## A search of single layers for a specified minimum direct gap

We sought, among 16 single layers, a crystal with a minimum direct gap of 1.19 eV to within 0.10 eV. Candidates were calculated one after another with LAK using VASP 6.6.1.

Values of the mean nearest-neighbour distance from earlier calculations are collected for all candidates in the following table.

\begin{tabular}{lr}
\hline
candidate & mean nearest-neighbour distance (Å) \\
\hline
GeSb2Te4 & 3.02 \\
BiBr3 & 2.91 \\
BiSbTe2Se & 3.07 \\
GaS & 2.36 \\
InTe & 2.89 \\
Hf2TiSe3S3 & 2.53 \\
SrBiO2F & 2.28 \\
PbSb2Te4 & 3.16 \\
InS & 2.55 \\
LiBiCl4 & 2.66 \\
Bi2TeSeS & 2.94 \\
Bi2Te3 & 3.16 \\
AlS & 2.31 \\
AgBiCl4 & 2.74 \\
InSe & 2.69 \\
W3MoSe8 & 2.55 \\
\hline
\end{tabular}

Earlier results establish a tendency within single layers: those with a larger mean nearest-neighbour distance mostly have a smaller minimum direct gap. The candidates were chosen with this in mind.

1. For InSe, the first candidate, the calculation yields 1.91 eV.
2. With the value above the target, the search moved to BiBr3, a crystal with a larger mean nearest-neighbour distance (2.91 Å), which gives 3.59 eV.
3. The outcome for BiBr3 does not follow the rule of thumb, suggesting that the mean nearest-neighbour distance accounts for only part of the variation. To lower the result, we selected a crystal with a larger mean nearest-neighbour distance: PbSb2Te4, at 3.16 Å. Its calculation yields 1.23 eV.

As this value matches the target within the tolerance, the search ends with this crystal, after three runs in total.